The task is to tune the strain along [0001] under uniaxial stress for W2MoO9 (P-3m1) until its volume per atom is 14.42 Å³, give or take 0.01 Å³. Each run is a SevenNet-l3i5 calculation in SevenNet. Runs are possible only at -1.5, 0, +1.5 and +3 %.

We start at 0 %. The result is 14.36 Å³. So far the value is too low. Physics helps here: stretching a crystal usually gives it more volume. The next run therefore uses +3 % and gives 14.47 Å³.

From the last two runs, a linear estimate gives about +1.6 %. The closest setting we can use is +1.5 %. This gives 14.42 Å³. Close enough. The search stops after three runs.